Target change in volume per atom among point defects in crystals that contain arsenic

The aim is to find a crystal among 14 point defects in crystals that contain arsenic whose change in volume per atom is 0.899 %, accurate to 0.100 %. Candidates are run one at a time with CHGNet 0.3.0+D3(BJ) in the chgnet package.

Earlier calculations provide the distance to the site's neighbours for every candidate, shown here.

```
candidate      crystal structure                                                               defect  mean distance to neighbours (Å)
In2AsP                     P-4m2                                            C-doped, cell of 32 atoms                            2.184
Al2GaInSb2As2                 Pm  Pb-doped, +1.2% biaxial strain in the (001) plane, cell of 32 atoms                            2.884
Al4In3As7                    R3m                                           Si-doped, cell of 42 atoms                            2.438
Hg3AsSe4I                 P6_3mc                                            P-doped, cell of 36 atoms                            2.428
AlInAsP                     P3m1                                           Pb-doped, cell of 36 atoms                            2.728
Al3AsP2                     P3m1                                           Te-doped, cell of 54 atoms                            2.692
GaInAs2                      R3m                                           Si-doped, cell of 28 atoms                            2.475
Al2GaAs3                   I-4m2                                                              16.7% S                            2.395
Ga5InAs6                      Cm                                                               10% Fe                            2.237
Al2Ga4As3P3                   Cm                                           Si-doped, cell of 36 atoms                            2.405
In4AsP3                    P-43m                                           Sn-doped, cell of 32 atoms                            2.766
GaIn3As4                   P-43m                                           Si-doped, cell of 32 atoms                            2.364
Ga2SbAs                    P-4m2                                            P-doped, cell of 32 atoms                            2.364
Ga8As7P                       Pm                                                             12.5% Ge                            2.471
```

Among point defects in crystals that contain arsenic, a larger distance to the site's neighbours has mostly gone with a larger change in volume per atom in earlier results. We use this to choose the next candidate.

1. The first candidate is Si-doped GaIn3As4, and its change in volume per atom comes out as -0.614 %.
2. The value falls short of the target, which points to a larger distance to the site's neighbours. The next candidate is Te-doped Al3AsP2, with 2.692 Å, giving 0.997 %.

This crystal is the one sought, which ends the search after two runs.